## Selecting among crystals of space group I4/mmm that contain copper by bulk modulus

Out of 11 crystals of space group I4/mmm that contain copper, one with a bulk modulus of 116.0 GPa is wanted, within 3.0 GPa. The bulk modulus of each candidate is calculated separately, with MACE-MPA-0 in MACE.

For each candidate, the formation energy has been calculated before. These values are collected in the table below.

| candidate | formation energy (eV/atom) |
|---|---|
| Ti2InCu | -0.0943 |
| CuPd3 | -0.0582 |
| Co2Cu2Ru | 0.2179 |
| Ti2AlCu | -0.2410 |
| Zn2AlCu5 | -0.1360 |
| Co2NiCu | 0.1034 |
| CoCu2 | 0.1312 |
| Ti2GaCu | -0.2964 |
| ScCu2PS2 | -0.5138 |
| Al8CoCu2Ru | -0.2812 |
| CuPt8 | -0.0476 |

Since earlier results for crystals of space group I4/mmm that contain copper mostly pair a higher formation energy with a higher bulk modulus, the formation energy of each candidate serves as a guide to its bulk modulus.

We start with CuPt8, which gives 241.7 GPa.

Since the value is too high, the next choice is Ti2GaCu, with a lower formation energy of -0.2964 eV/atom. The result is 108.7 GPa.

A straight line through the last two results puts the target at a formation energy of about -0.2827 eV/atom. Of the candidates left, Al8CoCu2Ru comes nearest, at -0.2812 eV/atom, and it gives 113.9 GPa.

This is the crystal the search was looking for.